### Finding the volume per atom that gives CdF2 (fluorite) a chosen pressure

For CdF2 (fluorite), the pressure is to reach -3.8 GPa, within 0.5 GPa. The volume per atom needed for this is found with PBEsol+D3(BJ) calculations in the unnamed plane-wave code. The calculations cover only the settings 12.289, 12.545, 13.057 and 13.312 Å³.

The first run, at 12.545 Å³, gives 2.4 GPa. So far the value is too high. It is known that a smaller volume means a higher pressure. The search therefore moves to 13.312 Å³, which gives -4.0 GPa. That is within the tolerance, so no further run is needed. By interpolation between the runs, -3.8 GPa itself would lie at about 13.288 Å³.